Dependence of the mean nearest-neighbour distance of Ta2WMo2C5 (P3m1) on biaxial strain in the (0001) plane

We sought the biaxial strain in the (0001) plane at which the mean nearest-neighbour distance of Ta2WMo2C5 (P3m1) reaches 2.2233 Å, within 0.0020 Å, using PBEsol calculations in VASP. Runs can be performed at 0, +1, +2 and +3 %, and at no other setting.

At 0 %, the first calculation gave 2.1936 Å. So far the result is too low. It is known that stretching a crystal usually moves its atoms apart. The search therefore moves to +1 %. There the value is 2.2035 Å. A linear estimate from the last two runs places the target near +3.0 %. We used the nearest available setting, +3 %, and obtained 2.2241 Å. This meets the tolerance. In total, the search required three runs.